Selection of a crystal by surface energy from films that contain bromine

Among 11 films that contain bromine, the search looks for a surface energy of 0.25 J/m², allowing 0.01 J/m². Each candidate is calculated separately with MACE-MPA-0 in MACE 0.3.16.

Known values of the mean nearest-neighbour distance, from previous calculations, for all candidates:

| candidate | crystal structure | film | mean nearest-neighbour distance (Å) |
|---|---|---|---|
| Cs2SnI4Br2(110) | Imm2 | 20.6 Å | 3.0614 |
| Na3BrCl2(11-20) | P-6m2 | 6.0 Å | 2.7318 |
| Ti2BrN(11-20) | P-6m2 | 9.3 Å | 2.1970 |
| Mg3Br4F2(100) | I4/mmm | 3.9 Å | 2.2453 |
| CuBr(110) | zinc blende | 12.1 Å | 2.3936 |
| RbPb2AsBr2(11-20) | P-6m2 | 8.6 Å | 3.0968 |
| Cs2IBr(110) | P4/mmm | 9.3 Å | 3.8029 |
| CaBr2(001) | rutile | 6.6 Å | 2.8095 |
| CsBr(001) | rock salt | 10.8 Å | 3.6644 |
| RbKIBr(110) | P4/mmm | 10.4 Å | 3.5000 |
| PbSbBrO2(100) | I4mm | 5.9 Å | 2.3649 |

Among films that contain bromine, a larger mean nearest-neighbour distance has mostly gone with a lower surface energy in earlier results. The search uses this as a guide.

The calculation for CsBr(001) comes first and yields 0.10 J/m². Since the value is below the target, the search moves to a smaller mean nearest-neighbour distance. RbPb2AsBr2(11-20), at 3.0968 Å, yields 0.24 J/m². This matches 0.25 J/m² within the tolerance. The search ends here.